Question: at which biaxial strain in the (001) plane does the density of Ta3VWC5 (Imm2) reach 13.19 g/cm³, within 0.02 g/cm³? Calculations with MACE-MPA-0 in MACE 0.3.16 are used to find out. The available settings are -1, 0, +1 and +2 %, and no others can be run.

Beginning with +2 %, the value comes out at 12.72 g/cm³. Stretching a crystal usually lowers its density. With the value too low, that points to 0 % as the next setting. Result: 13.02 g/cm³.

The last two runs, joined by a straight line, put the target near -1.1 %. Next is -1 %, the nearest available, with 13.18 g/cm³. That is within the tolerance of the target, so the search stops here.